Which strain along [001] under uniaxial stress gives SnSeS (P2/m) a band gap of 0.46 eV, within 0.01 eV? Runs with LDA in FLEUR are carried out until this is settled. All structures were first relaxed with PBE+D3(BJ), and the calculations were then performed on them. The setup permits calculations at 0, +1, +2 and +3 %, and no other values can be chosen.

At 0 %, the calculation yields 0.56 eV.

An initial value above the target, obtained at the limit of the range, left settings on only one side to try. Next was +2 %: 0.46 eV.

Since this is within the tolerance, the search is complete.